### Finding the biaxial strain in the (001) plane that gives Ti2PtMoSi4 (Pm) a chosen volume per atom

At which biaxial strain in the (001) plane does the volume per atom of Ti2PtMoSi4 (Pm) come to 14.546 Å³, within 0.020 Å³? I used PET-OMAD-S calculations in UPET 0.3.1 to find out. Calculations are possible at 0, +1, +2 and +3 % only, and at no other setting.

At 0 %, the first run gives 14.337 Å³. The current value is too low. From physics, stretching a crystal usually gives it more volume. The next setting is therefore +1 %, and there the value is 14.493 Å³. That was the right direction, but not far enough. The next run, at +2 %, gives 14.559 Å³. The result meets the target of 14.546 Å³ within the tolerance, so the search ends after three runs. An interpolation between the runs gives about +1.80 % for exactly 14.546 Å³.